Here I determine, with PW91 calculations in SIESTA 5.4.2, the biaxial strain in the (010) plane at which In2SiGeO7 (Cm) has a minimum direct gap of 2.65 eV within 0.02 eV. The calculations start from structures previously relaxed with PBEsol. Only the settings -2, -1, 0, +1 and +2 % can be calculated here.

Starting at 0 %, I get 2.48 eV.
As the value is too low and one run leaves the direction open, my second run is at -1 %, with 2.57 eV.
A linear estimate from the last two runs puts the target near -1.9 %, so I run at -2 %, the closest available setting. It gives 2.65 eV.
With this, the search is done. The result is within the tolerance, and it took three runs.